This protocol describes a search for the pressure at which the mean nearest-neighbour distance of La2AlFeO6 (Fm-3m) equals 2.0454 Å within 0.0010 Å. All runs use r2SCAN in VASP. No settings other than 0, 2.5, 5 and 7.5 GPa can be used for a run.

At 0 GPa, the first calculation gives 2.0541 Å.

Known from physics: pressure usually brings the atoms closer together. With the current value too high, the search moves to 2.5 GPa and obtains 2.0458 Å. The result is within the tolerance, which completes the search. In total we made two runs.